**Finding the biaxial strain in the (001) plane at which Bi4BrCl3O4 (Amm2) attains a chosen minimum direct gap**

I sought the biaxial strain in the (001) plane at which the minimum direct gap of Bi4BrCl3O4 (Amm2) reaches 2.752 eV within 0.020 eV, using vdW-DF2 calculations in SIESTA. Before these calculations, I had relaxed all structures with PBE+D3(BJ). Calculations can be carried out only at the following settings: -3, -1.5, 0, +1.5 and +3 %.

My first run used 0 % and gave a value of 2.502 eV. With the result below the target and no direction yet known, I tried −3 % next, which gave 2.760 eV. This is close enough to 2.752 eV to fall within the tolerance, so no further runs were needed.